The aim is to locate the biaxial strain in the (11-20) plane for which the density of HfCoSi2Ge2 (R3m) comes to 7.78 g/cm³ within 0.02 g/cm³, using AM05 in SIESTA 5.4.2. We can run the calculation at -3, -2, -1 and 0 % and at no other setting.

At 0 %, the first result is 7.65 g/cm³.
The value so far is too low, and since stretching a crystal usually lowers its density, the next setting to try is -2 %, which gives 7.81 g/cm³.
Since the target falls between the values at -2 % and 0 %, -1 % was chosen as the next point, which yields 7.73 g/cm³.
The search ends without a match. Between -2 % and -1 %, two adjacent settings, the result passes through 7.78 g/cm³, but neither falls within the tolerance. The nearer of the two is -2 %, giving 7.81 g/cm³, and a linear estimate places the target near -1.6 %.

Putting the runs together in the order they were made gives the following table.

| strain (%) | density (g/cm³) |
|---|---|
| 0 | 7.65 |
| -2 | 7.81 |
| -1 | 7.73 |